### Minimum direct gap of BaAl2Te4 (I422) as a function of thickness of a film with (100) faces

The task is to find the thickness of a film with (100) faces at which BaAl2Te4 (I422) has a minimum direct gap of 1.659 eV, within 0.020 eV. The runs use PBEsol in GPAW. The set of possible settings is fixed. It consists of 4.2, 8.5, 12.7 and 16.9 Å.

Start at 12.7 Å. Result: 1.796 eV.

Too high. A single run cannot tell which way to go. The next run is at 4.2 Å: 2.127 eV.

The last step went the wrong way. The next run is at 16.9 Å, on the other side. It gives 1.669 eV.

The tolerance is met. The search stops here.

The following table gives each run in the order it was made.

\begin{tabular}{lr}
\hline
thickness (Å) & minimum direct gap (eV) \\
\hline
12.7 & 1.796 \\
4.2 & 2.127 \\
16.9 & 1.669 \\
\hline
\end{tabular}